We search for the biaxial strain in the (001) plane at which the volume per atom of Ba2CuO3 (Immm) reaches 17.003 Å³ within 0.040 Å³, using r2SCAN calculations in VASP 6.6.1. The available settings are limited to 0, +1.2, +2.4 and +3.6 %.

The search begins at +2.4 %, which gives 17.543 Å³. So far the result is too high. From physics, stretching a crystal usually gives it more volume. This points to +1.2 %, and the run gives 17.279 Å³.

A linear estimate from the last two runs places the target near -0.1 %. We run the closest available setting, 0 %, and obtain 17.021 Å³. This satisfies the tolerance, and the search concludes.